Finding the biaxial strain in the (10-10) plane that gives CdS (wurtzite) the wanted density

The question here is at which biaxial strain in the (10-10) plane the density of CdS (wurtzite) reaches 4.78 g/cm³, within 0.01 g/cm³. I answer it with calculations using SevenNet-l3i5+D3(BJ) in SevenNet 0.13.0. For reference, the settings that can be run are -1, 0, +1 and +2 %. Values in between cannot be computed directly.

The first run, at 0 %, gives 4.75 g/cm³.

So far the result is too low. It is known that stretching a crystal usually lowers its density. That points to -1 % as the next setting, and it gives 4.78 g/cm³.

This lies within the tolerance of the target, so the search ends here.